We sought the biaxial strain in its plane at which SnS2 (single layer) had a mean nearest-neighbour distance of 2.590 Å, within 0.001 Å, and answered the question with SCAN in VASP 6.6.1. No settings other than 0, +1, +2 and +3 % could be used for the runs.

The first run, at 0 %, gave 2.571 Å. So far the result had been too low. It is known that stretching a crystal usually moves its atoms apart. The search therefore moved to +2 %, and this gave 2.591 Å. This result met the target of 2.590 Å within the tolerance, which ended the search after two runs. Exactly 2.590 Å would have required a setting of about +1.90 %, as interpolated between the runs.